# Which strain along [001] under uniaxial stress sets the minimum direct gap of BAs (zinc blende) to a given value

The aim is the strain along [001] under uniaxial stress at which BAs (zinc blende) has a minimum direct gap of 3.34 eV (tolerance 0.01 eV). Runs were done with r2SCAN in GPAW 26.7.0. There are no runs outside 0, +0.8, +1.6 and +2.4 %, so intermediate settings cannot be checked.

Starting at 0 % gives 3.45 eV.

Result of the first run is too high, and it was taken at the outermost setting. The search therefore continues on the only side left, with +1.6 %, giving 3.33 eV.

That is close enough to 3.34 eV to be within the tolerance, so no further runs are needed.